### Searching crystals of space group P6_3/mmc for a wanted transverse speed of sound

Problem: which of 10 crystals of space group P6_3/mmc has a transverse speed of sound of 2.998 km/s, to within 0.080 km/s? We calculate the transverse speed of sound with PBEsol in the unnamed code, one candidate at a time. From earlier calculations we have the following values of mean nearest-neighbour distance for the candidates.

| candidate | mean nearest-neighbour distance (Å) |
|---|---|
| MgHfSi | 2.702 |
| Nb2AlN | 2.338 |
| Y | 3.503 |
| Zr2HfC | 2.517 |
| Pt2Sn3 | 2.722 |
| ThAl3 | 2.849 |
| TiAg3 | 2.840 |
| ScInCu | 2.735 |
| Al3Co | 2.412 |
| MgCuP | 2.446 |

Earlier results for crystals of space group P6_3/mmc show that those with a larger mean nearest-neighbour distance mostly have a lower transverse speed of sound. We use this to decide which candidate to try next. The first candidate is ThAl3, and its transverse speed of sound comes out as 2.651 km/s. With the value too low, the next choice is MgHfSi, which has a smaller mean nearest-neighbour distance of 2.702 Å and gives 2.754 km/s. A linear estimate from the last two points suggests a mean nearest-neighbour distance near 2.354 Å. The closest remaining candidate is Nb2AlN, at 2.338 Å, which gives 4.158 km/s. The value exceeds the target. Next is Zr2HfC, with a larger mean nearest-neighbour distance, namely 2.517 Å. The calculation gives 2.987 km/s. This crystal matches the target of 2.998 km/s, and the search ends after four runs.